The task is to find the biaxial strain in the (0001) plane at which the volume per atom of K4HgCS (R3m) reaches 28.85 Å³, within 0.09 Å³. We answer it with PBEsol calculations in GPAW. Here the available settings are -2, -1, 0, +1 and +2 %, and results exist for no others.

Starting at +2 %, the result is 30.79 Å³.

As the value we have is too high, we use the fact that stretching a crystal usually gives it more volume to decide where to go next. This points to +1 %, for which the calculation gives 30.31 Å³.

The linear estimate from the last two runs is about -2.0 %, so the next run is at the nearest available setting, -2 %. It gives 28.91 Å³.

This is within the tolerance, so the search ends here after three runs.